Target mean nearest-neighbour distance for BaV2PbSe6 (P-6m2): search over pressure

At which pressure does the mean nearest-neighbour distance of BaV2PbSe6 (P-6m2) reach 2.685 Å, within 0.003 Å? Calculations with PET-OMat-S in UPET 0.3.1 answer this. Calculations can be run at 0, 2, 4 and 6 GPa and at no other settings.

A first run at 6 GPa yields 2.651 Å. It is known that pressure usually brings the atoms closer together. As the value so far is too low, 4 GPa is chosen next and yields 2.668 Å. From a straight line through the last two results, the target lies near 2.0 GPa. At 2 GPa, the closest available setting, the result is 2.686 Å. The tolerance is met, which completes the search after three runs.